This section searches 9 crystals that contain oxygen for a density of 9.63 g/cm³ within 0.20 g/cm³, calculating one candidate at a time with PBEsol in VASP 6.6.1. The candidates are listed below with their mean atomic mass, which is known beforehand.

\begin{tabular}{lrr}
\hline
candidate & structure & mean atomic mass (u) \\
\hline
KEuHfWO6 & F-43m & 65 \\
YCuSeO & R3m & 62 \\
ZrHf2Pb3O9 & P4/mmm & 81 \\
ZnNi4O5 & Immm & 38 \\
Ca2NbAlO6 & Fm-3m & 30 \\
SrCaTiSnO6 & Pmmm & 39 \\
RuPbO3 & cubic perovskite & 71 \\
CoP2O6 & C2/c & 24 \\
Ba3SrO4 & Pm-3m & 70 \\
\hline
\end{tabular}

In earlier results for crystals that contain oxygen, the mean atomic mass and the density mostly rise together, a higher mean atomic mass corresponding to a higher density. This trend directs the search. The first candidate is Ba3SrO4, whose density comes out as 5.90 g/cm³. Being below the target, the result points to a crystal with a higher mean atomic mass. For ZrHf2Pb3O9, with 81 u, the calculation gives 9.61 g/cm³. This crystal is therefore the one sought, and the search ends.